Finding the biaxial strain in the (100) plane that gives NiPtSiGe (Pm) a desired density

The question addressed here is at which biaxial strain in the (100) plane the density of NiPtSiGe (Pm) reaches 10.398 g/cm³, within 0.020 g/cm³, and it is answered by PBEsol calculations in VASP 6.6.1. Calculations are available only at 0, +1, +2 and +3 %, so the answer can be given only in terms of these settings.

Starting at 0 %, the first run returns 10.508 g/cm³.

It is established that stretching a crystal usually lowers its density. As the value found up to this point is too high, the search continued at +1 %, where the calculation gave 10.395 g/cm³.

With this value inside the tolerance, the search is complete, having taken two runs in total.

By interpolation between the runs, a value of exactly 10.398 g/cm³ corresponds to a setting of about +0.97 %.